### Dependence of the uniaxial stress of ZnSnSbAs (R3m) on strain along [1-100] under uniaxial stress

For ZnSnSbAs (R3m), we seek the strain along [1-100] under uniaxial stress at which the uniaxial stress comes to 0.71 GPa within 0.10 GPa, using PBEsol calculations in the unnamed plane-wave code. Calculations are available only at -2, -1, +1 and +2 %, so the answer must be chosen from these settings.

The first run, at -2 %, gives -1.48 GPa.

It is known that more stretching needs more tensile stress. The present value is too low, so the search moves to +1 % and obtains 0.72 GPa.

The target of 0.71 GPa is thereby reached within the tolerance, after two runs in total.